At which biaxial strain in the (001) plane does Sr2ZrRuO6 (I4/m) have a density of 5.62 g/cm³, to within 0.01 g/cm³? Calculations with r2SCAN in VASP are used to answer this. We can run the calculations at 0, +1.2, +2.4 and +3.6 %, and at no other settings.

At 0 %, the first result is 5.90 g/cm³. The value so far is too high. Because stretching a crystal usually lowers its density, the next run uses +1.2 %, which gives 5.80 g/cm³. The linear estimate through the last two points is about +3.4 %. At +3.6 %, the nearest setting available, the result is 5.62 g/cm³. Here the result falls within the tolerance around the target 5.62 g/cm³, and the search ends.